Target volume per atom among crystals that contain scandium

Target: volume per atom of 27.6 Å³ (tolerance 0.6 Å³). Candidates: 9 crystals that contain scandium. Method: PBE, VASP, one candidate per run.

The candidates and their known mean atomic mass:

\begin{tabular}{lrr}
\hline
candidate & structure & mean atomic mass (u) \\
\hline
NaSc4HfNb3 & P-43m & 73.3 \\
Sc2InSb3 & C2/m & 95.0 \\
ScS & Cmmm & 38.5 \\
Sc2SiF2 & I4/mmm & 31.2 \\
ScSi4O & F-43m & 28.9 \\
LaScN2 & P4/mmm & 53.0 \\
ScSbTe3 & P6/mmm & 109.9 \\
ScBe & Cmcm & 27.0 \\
ScAl3N3 & P1 & 24.0 \\
\hline
\end{tabular}

In earlier results for crystals that contain scandium, mean atomic mass and volume per atom mostly rise together: a higher mean atomic mass means a larger volume per atom. This informs which candidate is tried. ScSi4O is calculated first. Result: 14.3 Å³. This is too low, so a crystal with a higher mean atomic mass is next: NaSc4HfNb3, with 73.3 u. It gives 27.8 Å³. This crystal is the one that was looked for.